To find which of 8 crystals of space group Amm2 has a band gap of 2.487 eV within 0.100 eV, calculations with PBEsol+D3(BJ) in GPAW were carried out candidate by candidate. Before the present calculations, all structures had been relaxed using PBEsol. For all candidates, the mean atomic mass is known in advance, as listed below.

<table>
<tr><th>candidate</th><th>mean atomic mass (u)</th></tr>
<tr><td>AlGa2BN4</td><td>29.2</td></tr>
<tr><td>Ca4SbPO</td><td>47.0</td></tr>
<tr><td>Ga4SbAs3</td><td>78.2</td></tr>
<tr><td>AlGaB2N4</td><td>21.8</td></tr>
<tr><td>AlB3N4</td><td>14.4</td></tr>
<tr><td>NaLiMg2F6</td><td>19.3</td></tr>
<tr><td>Ga3AlN4</td><td>36.5</td></tr>
<tr><td>Ga4SbN3</td><td>55.3</td></tr>
</table>

In the search, use was made of the tendency, seen in earlier results for crystals of space group Amm2, of a higher mean atomic mass to go mostly with a smaller band gap.

The first candidate is Ga3AlN4, whose band gap was calculated as 2.284 eV. This result is too low, so a candidate with a lower mean atomic mass was taken next: AlGa2BN4, with a mean atomic mass of 29.2 u. It gave 2.480 eV. The result matches the target of 2.487 eV, and the search among the crystals was ended.